# Setting the band gap of HfTiS4 (P-3m1) through the choice of biaxial strain in the (0001) plane

For HfTiS4 (P-3m1), which biaxial strain in the (0001) plane brings the band gap to 0.84 eV, within 0.01 eV? Each trial is an HSE06 calculation in Quantum ESPRESSO 7.5. Before these calculations, the structures had been relaxed with PBE+D3(BJ). The available settings are -2, -1, 0, +1 and +2 %. There are no runs at any other setting.

The first run is at 0 % and gives 0.81 eV. −2 % next, since the result is too low and a single run shows no direction. It gives 0.73 eV.

A straight line through the last two runs reaches the target at about +0.7 %. The nearest available setting is +1 %, which gives 0.84 eV. That is within the tolerance, so the search stops here.

For reference, the runs just described, in the order they were carried out:

```
strain (%)  band gap (eV)
0                    0.81
−2                   0.73
1                    0.84
```